We want the pressure that brings the density of BaFe2As2 (I4/mmm) to 7.235 g/cm³, to within 0.070 g/cm³. Calculations with PET-MAD-S 1.6 in UPET 0.3.1 are used to find it. Calculations are available only at the following settings: 0, 5, 10 and 20 GPa.

Our first setting is 20 GPa. The result is 8.141 g/cm³.

So far the result is too high, and pressure raises the density. The search therefore moves to 5 GPa, on the side that corrects this, and obtains 7.195 g/cm³.

That is close enough to 7.235 g/cm³ to fall within the tolerance, and the search stops after two runs.

From interpolation between the runs, the setting for exactly 7.235 g/cm³ is about 5.63 GPa.